We want to find, among 10 crystals that contain zirconium, one with a formation energy of -1.243 eV/atom (within 0.080 eV/atom). Each candidate is calculated in turn using PBEsol in the unnamed plane-wave code.

The mean nearest-neighbour distance values below come from earlier calculations, one for each candidate.

```
candidate  structure  mean nearest-neighbour distance (Å)
ZrHf2N4          R3m                                 2.11
ZrHf3O8           P1                                 2.06
ZrGeO4          Cmmm                                 1.94
Zr2HfNbN4      P-6m2                                 2.23
Ba3Zr2Te7     I4/mmm                                 2.99
ZrHf3Si8          Cm                                 2.55
ZrHf2NbN4     P4/mmm                                 2.22
BaCaZr2O6      I-42m                                 2.19
BaZr2PbO6       Pmm2                                 2.18
ZrSe2         P2_1/c                                 2.65
```

Earlier results for crystals that contain zirconium suggest that a larger mean nearest-neighbour distance usually goes with a higher formation energy, and we use that to guide the choice. The first candidate, ZrHf3O8, gives -3.536 eV/atom. That is too low, so the next candidate should have a larger mean nearest-neighbour distance: ZrSe2, with 2.65 Å. It gives -1.278 eV/atom. That is within tolerance, so this crystal is the answer to the search.